For GaIn3SbAs3 (R3m), we search for the biaxial strain in the (0001) plane that brings the volume per atom to 29.57 Å³, allowing a deviation of 0.04 Å³. All runs use MACE-MPA-0 in MACE 0.3.16. Only the following settings are available for runs: -1, -0.5, 0, +0.5 and +1 %.

The run at 0 % comes first and gives 29.74 Å³. At this stage the value is too high. Physics helps with the next step: stretching a crystal usually gives it more volume. We therefore choose −0.5 %, which gives 29.54 Å³. That is within the tolerance, and the search is complete.